Finding the share of W replaced by Nb that gives Ta3W5 (Pmmm) a chosen lattice parameter b

The aim is to find the share of W replaced by Nb at which the lattice parameter b of Ta3W5 (Pmmm) reaches 4.5287 Å, within 0.0030 Å. Calculations with r2SCAN in GPAW 26.7.0 answer this. Runs could be carried out at 0, 20, 60, 80 and 100 % and at no other setting.

The initial setting is 80 %. It gives 4.6574 Å. This value is too high. A single run does not show which way to go, so a second run is made at 60 %. It gives 4.6177 Å. A linear estimate puts the target at roughly 15 %. The nearest setting, 20 %, gives 4.5366 Å. The target has not yet been reached in this direction. Continuing to 0 % gives 4.5298 Å. This result lies within the tolerance, so the search ends here.